For Li2CuBi (Heusler), I'm looking for the pressure that gives a change in volume per atom of −7.347 % ± 0.600 %, using PET-MAD-S 1.6 in UPET. The settings we could run are 4, 8, 12 and 16 GPa. Nothing in between was computed.

Run 1 at 12 GPa comes out at −16.802 %. The value is below the target, but one run says nothing about the slope. A second run at 16 GPa gives −20.178 %. A straight line through the last two runs reaches the target at about 0.8 GPa. The nearest available setting is 4 GPa, which gives −7.461 %. Close enough to the target of −7.347 %. Done after three runs.